We want the biaxial strain in the (010) plane at which InTlTeSe (Ima2) has a minimum direct gap of 0.75 eV, within 0.01 eV. To find it, runs are made with rSCAN in VASP. The geometries were not relaxed with the method used here but beforehand with PBEsol. Runs are possible at -2, -1, 0, +1 and +2 % and at no other settings.

The first run, at +1 %, gives 0.77 eV.

The value is too high. A single run cannot tell us in which direction to move, so we try -1 % next, which gives 0.66 eV.

One result at -1 % and another at +1 % lie on either side of the target, so we take 0 %, which lies between them. The result is 0.71 eV.

The target of 0.75 eV lies between the results for 0 % and +1 %, which are neighbouring settings, yet neither result falls within the tolerance. The closer of the two is +1 %, with 0.77 eV. A straight line between the two results reaches the target at about +0.7 %.

Below, the runs just described are listed in the order in which they took place.

```
strain (%)  minimum direct gap (eV)
1                              0.77
-1                             0.66
0                              0.71
```